For NbCu3S4 (P-43m), the density should come to 4.320 g/cm³, within 0.005 g/cm³. Calculations with PBEsol in VASP determine the strain along [001] under uniaxial stress needed. Calculations are available only at the following settings: -1, 0, +1 and +2 %.

Starting at +2 %, the run gives 4.220 g/cm³. The value so far is too low. Since stretching a crystal usually lowers its density, the next run moves to +1 %, which gives 4.252 g/cm³. Drawing a straight line through the last two results puts the target near -1.1 %. At the nearest setting, -1 %, the result is 4.317 g/cm³. This lies within the tolerance of the target, so the search ends after three runs.